## Determination of the biaxial strain in the (001) plane at which KCoO2 (I-42d) attains a specified mean nearest-neighbour distance

The mean nearest-neighbour distance of KCoO2 (I-42d) is to be brought to 2.079 Å, within 0.001 Å, by adjusting the biaxial strain in the (001) plane. Each run is a PBE calculation in VASP 6.6.1. Calculations are available at the following settings only: -1.5, -0.75, 0, +0.75 and +1.5 %.

The initial run is made at 0 % and gives 2.073 Å. The value so far is too low. Since stretching a crystal usually moves its atoms apart, the next setting is +1.5 %, which gives 2.087 Å. From the last two runs, a linear estimate puts the target at about +0.64 %. At +0.75 %, the nearest setting to this, the result is 2.080 Å. This falls within the tolerance of the target, so the search ends.